This search runs through 14 films that contain manganese, one r2SCAN calculation in VASP at a time, until a net spin moment per atom of 1.67 μB, within 0.07 μB, turns up. Before these calculations, PBE relaxes the crystal structures. Earlier calculations already give the density of states near the Fermi level of each candidate, listed below.

| candidate | crystal structure | film | DOS within 0.2 eV of the Fermi level (states/eV per atom) |
|---|---|---|---|
| MnFe2Co(110) | P4mm | 4.0 Å | 0.668 |
| Mn3CoB4(001) | – | 8 Å, Co at the surface | 0.482 |
| MnGaGe(100) | P4/nmm | 3.9 Å | 0.481 |
| MnPtSb(110) | half-Heusler | 11.0 Å | 0.415 |
| MnFeNi2(100) | I-4m2 | 7.1 Å | 0.700 |
| Na2Mn3Al5Ge5(100) | – | 10 Å, Na at the surface | 0.414 |
| Mn3Cr2Al5Ge5(100) | – | 10 Å, Cr at the surface | 0.520 |
| MnCo3(110) | Pmmm | 6.1 Å | 0.812 |
| Mg2MnAu(0001) | – | 8 Å, Mn at the surface | 0.425 |
| MnGe(001) | P2_13 | 4.8 Å | 0.528 |
| Mn2As(001) | P4/nmm | 19.0 Å | 0.590 |
| MnFeCoPt(110) | P4mm | 4.1 Å | 0.518 |
| SrMnPbO4(001) | – | 12 Å, Pb at the surface | 0.088 |
| MnNi2Mo(001) | – | 11 Å, Mn at the surface | 1.046 |

In earlier results for films that contain manganese, candidates whose density of states near the Fermi level is higher mostly have a net spin moment per atom that is larger. This guides which one the search tries. We begin with Mn2As(001), which gives 2.06 μB. Too high. We turn to Mn3CoB4(001), whose density of states near the Fermi level is lower at 0.482 states/eV per atom, and obtain 1.02 μB. Drawing a straight line through the latest two points, we expect the target at a density of states near the Fermi level of about 0.549 states/eV per atom. MnGe(001), with 0.528 states/eV per atom, is the nearest choice and returns 1.68 μB. That matches the target of 1.67 μB, and the search ends after three runs.